Li3Ag3Sn2 (Pmm2): biaxial strain in the (001) plane required for a target density

Calculations with PBEsol in VASP serve to find the biaxial strain in the (001) plane at which the density of Li3Ag3Sn2 (Pmm2) equals 7.103 g/cm³ within 0.010 g/cm³. No settings other than -2, -1, 0, +1 and +2 % were accessible to the calculations.

A first calculation at 0 % gives 6.958 g/cm³. It is known that stretching a crystal usually lowers its density. As the current value is too low, the next run uses -2 % and gives 7.103 g/cm³. This lies within the tolerance, and the search ends after two runs.